The task is to find the biaxial strain in the (001) plane at which Rb2Pd3Se4 (Fddd) has a volume per atom of 26.177 Å³, to within 0.040 Å³. I use PBEsol in VASP 6.6.1 for the runs. The workflow only runs at a fixed set of settings, so I can choose among -1.5, -0.75, 0, +0.75 and +1.5 % and no other values.

The first run, at +0.75 %, gives 26.550 Å³. At this point the result was too high. It is known that stretching a crystal usually gives it more volume, so the next run used −0.75 % and gave 26.166 Å³. That is within the tolerance, so the search stops here. Exactly 26.177 Å³ would lie at about −0.707 %, interpolated between the runs.